Selection among crystals of space group Cm by effective hole mass

A crystal is sought among 13 crystals of space group Cm whose effective hole mass lies within 0.080 mₑ of 0.372 mₑ. The candidates are calculated in turn with LDA, run in SIESTA. Structural relaxation preceded the calculations and was done with rev-vdW-DF2. Values of band gap, known from earlier calculations, are as follows for each candidate.

| candidate | band gap (eV) |
|---|---|
| WMoTe2Se2 | 0.7 |
| Ge2Bi3SbTe8 | 0.3 |
| AlB5N6 | 2.5 |
| GeBiSbTe4 | 0.3 |
| ScB5N6 | 2.9 |
| Ge8Se7S | 0.7 |
| MgSn3O4 | 1.2 |
| ZnSn7O8 | 0.4 |
| As4Te3S3 | 0.3 |
| MgGeO2 | 1.4 |
| MgGeSn2O4 | 1.4 |
| SnPbO2 | 1.3 |
| Sb4Te3S3 | 0.5 |

Among crystals of space group Cm, earlier results show a common trend: the larger the band gap, the larger the effective hole mass, in most cases. This trend directs the search.

1. The search begins with MgGeO2, and the result is 1.752 mₑ.
2. A candidate with a smaller band gap should bring the value down. The next one is Ge2Bi3SbTe8, whose band gap is 0.3 eV, and it gives 0.329 mₑ.

Its result lies within the tolerance, so this is the crystal that was looked for.